Search of crystals that contain nitrogen for a wanted elastic constant C33

For 16 crystals that contain nitrogen, the aim was to find one with an elastic constant C33 of 127.19 GPa, within 20.00 GPa. The elastic constant C33 was obtained one candidate at a time, with PBE in the unnamed plane-wave code.

The table below gives the volume per atom for each candidate, as obtained in earlier calculations.

```
candidate   structure  volume per atom (Å³)
Hf2GeN4         I-42d                 13.02
YSc4N5           R-3m                 12.12
WMo3N4          P-6m2                 10.15
TaN          wurtzite                 13.13
AlBAsN           P3m1                 12.59
Y2GaN3           P3m1                 16.20
Sc3Al2N5       I4/mmm                 10.42
MgSiN2           P3m1                 11.09
HfNbCrN3         P3m1                 10.61
Si2Ge3SnN8       R-3m                 10.17
Sc3In2N5       I4/mmm                 12.12
ZrTaN2          P-6m2                 11.35
HfVN2           P-6m2                 10.23
ZrHfN2         P4/nmm                 11.94
Sc2AlN3            R3                 12.59
TaN           WC type                 10.92
```

For crystals that contain nitrogen, a larger volume per atom has been found in earlier results to go mostly with a lower elastic constant C33. The choice was guided by this. The first candidate taken was HfNbCrN3, and its elastic constant C33 came out as 296.92 GPa. To bring the result down, YSc4N5 was taken next, as its volume per atom of 12.12 Å³ is larger. It gave 396.59 GPa. Against the rule of thumb, YSc4N5 took the result further from the target. Evidently the volume per atom is not the only thing that matters, and the search went on. To bring the result down, TaN (wurtzite) was taken next, as its volume per atom of 13.13 Å³ is larger. It gave 517.21 GPa. For TaN (wurtzite), the result went the wrong way, which shows that the volume per atom does not decide everything. The search was continued from there. To bring the result down, Y2GaN3 was taken next, as its volume per atom of 16.20 Å³ is larger. It gave 130.32 GPa. With this value the target of 127.19 GPa is reached within the tolerance, and this crystal was taken as the answer after four runs.